### Which biaxial strain in the (001) plane gives Al3Ga3SbAs5 (Cm) the volume per atom we want?

I want the volume per atom of Al3Ga3SbAs5 (Cm) to come to 23.82 Å³, within 0.05 Å³, and I search for the biaxial strain in the (001) plane that achieves this with GFN1-xTB calculations in tblite. I can only run the calculations at -1, 0, +1 and +2 %, so the answer must be picked from these settings.

I begin with +2 %, which yields 24.15 Å³.

The value so far is too high. Since stretching a crystal usually gives it more volume, I know which side to search on, and I try 0 % next. It gives 23.54 Å³.

A straight line through the last two runs reaches the target at about +0.9 %. The nearest setting available is +1 %, and it gives 23.84 Å³.

The result lies within the tolerance, so I am done after three runs.